## Crystals of three elements: selection by mean nearest-neighbour distance

Which of 9 crystals of three elements has a mean nearest-neighbour distance of 2.06 Å, within 0.03 Å? Candidates are run in turn with optB88-vdW in SIESTA.

The known mean atomic mass of each candidate is listed below.

| candidate | structure | mean atomic mass (u) |
|---|---|---|
| Sn4Se3S5 | Pm | 72.7 |
| Zr5WN6 | C2/m | 60.3 |
| ZrTiSe6 | Pm | 76.6 |
| TiIrSb | half-Heusler | 120.6 |
| Mg2OsH6 | Fm-3m | 27.2 |
| Mg2Cd3O5 | Imm2 | 46.6 |
| NaFeAs | P4/nmm | 51.3 |
| GeSn2N4 | Pm | 52.3 |
| GaIn3N4 | P3m1 | 58.8 |

The choice of candidates follows a trend seen earlier for crystals of three elements. Where the mean atomic mass is higher, the mean nearest-neighbour distance is mostly larger as well. Run 1: NaFeAs, 2.56 Å. Since the result is above target, Mg2OsH6 is chosen for its lower mean atomic mass of 27.2 u. It gives 1.85 Å. The value falls short of the target. Next is Mg2Cd3O5, which has a higher mean atomic mass (46.6 u). Result: 2.08 Å. The value agrees with 2.06 Å within tolerance, which identifies this crystal as the one being searched for.